The question is at which shear strain between [100] and [001] the Fermi velocity of NbSi2 (I4/mmm) reaches 7.34 ×10⁵ m/s, within 0.01 ×10⁵ m/s. I answered it with r2SCAN+SOC calculations in VASP. All geometries come from an earlier relaxation with r2SCAN. The set of possible settings is fixed: 0, +2.25, +4.5 and +6.75 %.

A first calculation at +6.75 % returns 7.10 ×10⁵ m/s.

The opening run was at the limit of the settings and gave too low a value. All other settings are therefore on the same side, and +4.5 % came next. It returned 7.24 ×10⁵ m/s.

Linearly, the last two runs point to about +2.9 %. The nearest setting is +2.25 %, and the calculation there gives 7.31 ×10⁵ m/s.

The last step helped but did not go far enough. At 0 %, further in the same direction, the result is 7.34 ×10⁵ m/s.

This is close enough to 7.34 ×10⁵ m/s, and the search ends after four runs.